**A screen of crystals of space group R-3m by volume per atom**

Calculations with EAM, run in LAMMPS, are made one candidate at a time to find which of 14 crystals of space group R-3m reaches a volume per atom of 13.60 Å³, within 0.20 Å³. The table below lists the mean atomic mass of each candidate, which is already known.

| candidate | mean atomic mass (u) |
|---|---|
| Cu | 63.5 |
| Fe5Co4Ni | 57.4 |
| Co3Ni3Cu2 | 60.0 |
| Ni5Cu3 | 60.5 |
| Mg2Cu3Au | 72.7 |
| CuPd | 85.0 |
| Ni6Pt | 78.2 |
| Al2Co2Cu | 47.1 |
| Ag4Au | 125.7 |
| FePt3 | 160.3 |
| AuPd | 151.7 |
| AgPd | 107.1 |
| ReW3 | 184.4 |
| Ag3Au2 | 143.5 |

Among crystals of space group R-3m, a higher mean atomic mass mostly goes with a larger volume per atom, according to earlier results. The search uses this to choose the next candidate.

The first candidate is FePt3, and its volume per atom comes out as 13.92 Å³. Since the value is too high, we turn to AuPd, with a lower mean atomic mass of 151.7 u. The result is 15.84 Å³. Contrary to the rule of thumb, AuPd took the value further from the target. The mean atomic mass is clearly not all that counts, and the search continues. To bring the value down, the search moves to a lower mean atomic mass. With 107.1 u, AgPd is chosen, and it gives 15.69 Å³. This is too high, so a crystal with a lower mean atomic mass is tried next: Cu, whose mean atomic mass is 63.5 u. It gives 11.79 Å³. A linear estimate based on the last two results points to a mean atomic mass of about 83.7 u, and CuPd, the nearest remaining candidate at 85.0 u, yields 13.54 Å³. With this result, the search has found its crystal after five runs.